Which of 8 crystals of space group P4/mmm has a Debye temperature of 207 K, within 10 K? Calculations with optPBE-vdW in VASP 6.6.1 are run for one candidate at a time. The mean atomic mass is already known for every candidate. The table below lists it.

```json
[
  {"candidate": "InCu2Au", "mean atomic mass (u)": 109.72},
  {"candidate": "InAuPd2", "mean atomic mass (u)": 131.16},
  {"candidate": "InNi2Au", "mean atomic mass (u)": 107.29},
  {"candidate": "MnAl2", "mean atomic mass (u)": 36.30},
  {"candidate": "MnGa2", "mean atomic mass (u)": 64.79},
  {"candidate": "MnIn2", "mean atomic mass (u)": 94.86},
  {"candidate": "TiVN2", "mean atomic mass (u)": 31.71},
  {"candidate": "SrAgO2", "mean atomic mass (u)": 56.87}
]
```

Among crystals of space group P4/mmm, a higher mean atomic mass mostly goes with a smaller value of the Debye temperature, according to earlier results. The search uses this relation. First, SrAgO2 is examined. Its Debye temperature is 371 K. Since the result is too high, a candidate with a higher mean atomic mass is chosen. MnIn2 has a mean atomic mass of 94.86 u and gives 264 K. Drawing a straight line through the two latest results gives a mean atomic mass of roughly 115.10 u. Among those left, InCu2Au lies nearest, at 109.72 u. It yields 204 K. With this result the sought crystal is found. The search is complete.